At which thickness of a film with (110) faces does the minimum direct gap of InN (zinc blende) reach 0.32 eV, within 0.04 eV? This is answered with revTPSS calculations in VASP. All calculations start from structures relaxed with PBEsol. The accessible settings are limited to 3.5, 7.1, 10.6 and 14.1 Å, and no intermediate values can be run.

The first run, at 10.6 Å, gives 0.46 eV. Since the value is too high and a single run gives no direction, a second run follows at 3.5 Å, giving 1.18 eV. The last step went the wrong way, so the next run is at 14.1 Å, on the other side. It gives 0.32 eV. This is within the tolerance of the target, and the search ends.